The task is set for GaBAs2 (P-4m2). At which strain along [110] under uniaxial stress does its minimum direct gap come to 0.78 eV, within 0.01 eV? Calculations with SCAN in VASP 6.6.1 are used to answer this. Calculations can be carried out at -3.6, -2.4, -1.2 and 0 %, and at no other settings.

At 0 %, a first value of 0.91 eV is obtained. Too high a value was returned by the first run. That run had been made at an extreme setting. For this reason the remaining candidates all lie on one side, and -2.4 % is taken next. The result is 0.81 eV. By a linear estimate, about -3.1 % is needed. This is rounded to -3.6 %. There, 0.76 eV is obtained. The target of 0.78 eV is bracketed by -3.6 % and -2.4 %. These settings are neighbours, so nothing lies between them. Neither result is within the tolerance. -3.6 % gives the closest value, 0.76 eV. The estimate from a straight line between the two is about -3.1 %.